## The lattice parameter c of ZrTi3Si2Ge2 (Pm) as a function of pressure: locating a target value

Aim of this experiment: find the pressure that brings the lattice parameter c of ZrTi3Si2Ge2 (Pm) to 7.1420 Å (tolerance 0.0100 Å). Method: PBE, as implemented in VASP. In this protocol, the allowed settings are fixed to 0, 4, 8, 12 and 16 GPa. Intermediate settings cannot be run.

The first run, at 0 GPa, gives 7.2992 Å. Known from physics: pressure usually shortens the lattice parameters. With the current value too high, the search moves to 8 GPa and obtains 7.1355 Å. Since this value is within the tolerance, we stop here, after two runs.